**Target change in volume per atom for ScInO3 (P6_3/mmc): a scan over pressure**

We seek the pressure for which the change in volume per atom of ScInO3 (P6_3/mmc) equals −3.4 % within 0.1 %. The calculations are done with PBEsol using VASP 6.6.1. Only the settings 1.5, 3, 4.5 and 6 GPa were available for the runs.

We begin at 4.5 GPa. The result is −2.6 %. The value exceeds the target. A second run at 1.5 GPa is needed to find the direction. It yields −0.9 %. A straight line through the last two runs reaches the target at about 5.9 GPa. The nearest available setting is 6 GPa. It gives −3.4 %. The result is within the tolerance. No further runs are needed.